Selecting, from crystals of space group Pm, a crystal of given minimum direct gap

Calculations with mBJ in VASP are used to find, among 11 crystals of space group Pm, a crystal with a minimum direct gap of 3.82 eV, within 0.10 eV. The candidates are treated one at a time. The crystal structures used in these calculations had previously been relaxed with r2SCAN.

For all candidates, the mean atomic mass is known in advance and is given below.

| candidate | mean atomic mass (u) |
|---|---|
| In4SbAsP2 | 90 |
| ScAl3Ga4N8 | 32 |
| Mg4ZnCdO6 | 31 |
| Zn3CdTe2Se2 | 90 |
| ScGa3N4 | 39 |
| ScAl3N4 | 23 |
| Zr3SiGe2N8 | 40 |
| SiGe4SnN8 | 39 |
| ScIn3N4 | 56 |
| GaIn3N4 | 59 |
| Zn5HgSe6 | 83 |

In selecting candidates, use is made of the observation, based on earlier results for crystals of space group Pm, that a higher mean atomic mass is mostly associated with a smaller minimum direct gap.

Starting with SiGe4SnN8, the calculated minimum direct gap is 3.23 eV. The result is below the target, which points to a crystal with a lower mean atomic mass. For Mg4ZnCdO6, with a mean atomic mass of 31 u, the value obtained is 4.31 eV. A straight line through the last two results places the target at a mean atomic mass of about 35 u. Of the remaining candidates, ScAl3Ga4N8 comes nearest, with 32 u, and it gives 3.82 eV. The deviation from the target lies within the tolerance. This crystal is accordingly the one sought, found after three runs.